## Screening crystals that contain ruthenium for a target mean nearest-neighbour distance

This page tracks a search through 8 crystals that contain ruthenium for a mean nearest-neighbour distance of 2.16 Å within 0.02 Å, with each candidate calculated separately in the unnamed code at the PBEsol level.

The following table lists the mean atomic mass of all candidates, which is already available.

| candidate | mean atomic mass (u) |
|---|---|
| Co2Ni2RuSi10 (R3m) | 41.14 |
| CoNi2RuSi8 (R-3m) | 41.84 |
| TaRu3 (P6_3/mmc) | 121.04 |
| Ni2PtRu3 (Pmma) | 102.61 |
| PdRu (P-3m1) | 103.75 |
| RuB2 (Pmmn) | 40.90 |
| Al4CoNiRu2 (I4/mmm) | 53.46 |
| Al3RhRu2 (P4/mmm) | 64.33 |

Earlier results for crystals that contain ruthenium show that those with a higher mean atomic mass mostly have a larger mean nearest-neighbour distance, and this guides which candidate to try next.

1. The first candidate is PdRu, and its mean nearest-neighbour distance comes out as 2.63 Å.
2. The target lies below this value. The next crystal should have a lower mean atomic mass, and Al4CoNiRu2, at 53.46 u, is chosen. Its result is 2.52 Å.
3. That is too high, so a crystal with a lower mean atomic mass is next: Co2Ni2RuSi10, whose mean atomic mass is 41.14 u. It gives 2.30 Å.
4. Because the result is too high, we choose RuB2 next, whose mean atomic mass of 40.90 u is lower. Its value is 1.93 Å.

The search is closed without a match. In the course of four runs, the computed results and the search rule together indicated that the crystal we want should have a mean atomic mass between 40.90 u and 41.14 u, yet none of the candidates still left to try has a mean atomic mass in that span. The closest we came was with Co2Ni2RuSi10, at 2.30 Å.